# Finding a crystal with a given maximum zone-centre phonon frequency without LO shift among crystals of space group R-3m

This example searches among 9 crystals of space group R-3m. The goal is a maximum zone-centre phonon frequency without LO shift of 332.7 cm⁻¹, within 20.0 cm⁻¹. Each run calculates one candidate with PET-OMAD-S in UPET.

Earlier calculations give the volume per atom of each candidate. They are listed below.

```
candidate  volume per atom (Å³)
MgAg                     18.106
AlAg                     16.114
AuPd4                    15.015
Al2PCl                   18.805
TiTaGe2                  17.116
CuInS2                   22.418
Sc2GaInN4                11.059
HfTaC2                   11.503
Sn4TeS3                  25.309
```

What do earlier results tell us? For crystals of space group R-3m, the maximum zone-centre phonon frequency without LO shift is mostly lower when the volume per atom is larger. We pick candidates with this in mind.

The search begins with TiTaGe2, which gives 285.4 cm⁻¹. The value is below the target. The next candidate should have a smaller volume per atom. We take AlAg, whose volume per atom is 16.114 Å³. The result is 329.8 cm⁻¹. This crystal meets the target of 332.7 cm⁻¹. We stop after two runs.